This search looks for the strain along [100] under uniaxial stress that gives SiGeSn2 (Cm) a volume per atom of 28.81 Å³, within 0.03 Å³. All runs use PET-OMat-S in UPET 0.3.1. Calculations can be done for -0.8, 0, +0.8 and +1.6 % and for no other settings.

The search starts at +1.6 %, which gives 29.14 Å³. The result is too high. From physics, stretching a crystal usually gives it more volume. That points to +0.8 % as the next setting. +0.8 % gives 29.00 Å³. By a straight line through the last two results, the target lies near -0.29 %. 0 % is the closest setting available. It yields 28.87 Å³. The change was in the right direction. A further step to -0.8 % gives 28.73 Å³. The search ends without a match. Settings -0.8 % and 0 % bracket the target of 28.81 Å³. Neither is close enough. 0 % comes closest, with 28.87 Å³. Interpolating between the two gives about -0.34 %.